### Target mean nearest-neighbour distance among crystals of four elements

Which of 14 crystals of four elements has a mean nearest-neighbour distance of 2.61 Å, within 0.04 Å? The mean nearest-neighbour distance is calculated with PBE in VASP, one candidate at a time. The candidates and their known mean atomic mass are as follows.

<table>
<tr><th>candidate</th><th>structure</th><th>mean atomic mass (u)</th></tr>
<tr><td>ZrSi2SnO8</td><td>P1</td><td>33</td></tr>
<tr><td>CoPtSeO</td><td>R3m</td><td>87</td></tr>
<tr><td>BaSnAsI</td><td>Pmm2</td><td>114</td></tr>
<tr><td>ZnAlInS4</td><td>R3m</td><td>48</td></tr>
<tr><td>SrZrGa2Pb2</td><td>Amm2</td><td>122</td></tr>
<tr><td>LiInTl2Cl6</td><td>P-3m1</td><td>74</td></tr>
<tr><td>CaRuTeO2</td><td>P4/mmm</td><td>60</td></tr>
<tr><td>CdAgIrSn</td><td>P2_1</td><td>133</td></tr>
<tr><td>NbAl3Cu3Mo</td><td>Pm</td><td>58</td></tr>
<tr><td>Cd2CoNiSb8</td><td>P-1</td><td>110</td></tr>
<tr><td>Ba2YTaO6</td><td>Fm-3m</td><td>64</td></tr>
<tr><td>AlGa2InAs4</td><td>P-42m</td><td>73</td></tr>
<tr><td>ZrSiSn2O8</td><td>C2/m</td><td>40</td></tr>
<tr><td>Ta2NbCN2</td><td>Pm</td><td>82</td></tr>
</table>

In earlier results for crystals of four elements, the mean nearest-neighbour distance is mostly larger when the mean atomic mass is higher. This relation is used to select the next candidate.

The first candidate is ZnAlInS4, with a calculated mean nearest-neighbour distance of 2.41 Å. With the result too low, the search turns to a higher mean atomic mass. Ba2YTaO6, with 64 u, gives 2.24 Å. For Ba2YTaO6, the result departed from the target, in contrast to the expected trend. This shows that the mean atomic mass alone does not decide the result. The search continues. Since the value falls short of the target, a crystal with a higher mean atomic mass is chosen next. This is Ta2NbCN2, at 82 u, which gives 2.10 Å. With Ta2NbCN2, the result moved away from the target instead of toward it. The mean atomic mass evidently does not account for everything, and the search continues. Since the value falls short of the target, a crystal with a higher mean atomic mass is chosen next. This is SrZrGa2Pb2, at 122 u, which gives 2.96 Å. Linear estimation from the last two results places the target near a mean atomic mass of 106 u. The closest remaining candidate is Cd2CoNiSb8, at 110 u, which gives 2.60 Å. This crystal therefore meets the criterion, and the search stops after five runs.